For InN (zinc blende), the share of In replaced by Ga was sought at which the shear modulus equals 64.47 GPa, within 3.00 GPa. The answer was obtained from r2SCAN calculations in the unnamed plane-wave code. No runs can be made at settings other than 0, 25, 50, 75 and 100 %.

The search was started at 50 %, where 77.22 GPa was obtained. Too high a value was obtained, and one run does not show which way to go. A second run at 25 % gave 65.40 GPa. The tolerance is met by this value, so the search was concluded.